The target is a volume per atom of 9.15 Å³ for BN (P6_3/mmc), with a tolerance of 0.02 Å³. The setting to be varied is the biaxial strain in the (0001) plane. All runs use r2SCAN+rVV10 in VASP. The choice of setting is limited. A run can be made at -0.75, 0, +0.75 and +1.5 % only.

We begin at 0 %. The result is 8.85 Å³. The current value is too low. We recall that stretching a crystal usually gives it more volume. This points to +1.5 % as the next setting, and the calculation gives 9.15 Å³. The target of 9.15 Å³ is thus met. The search required two runs.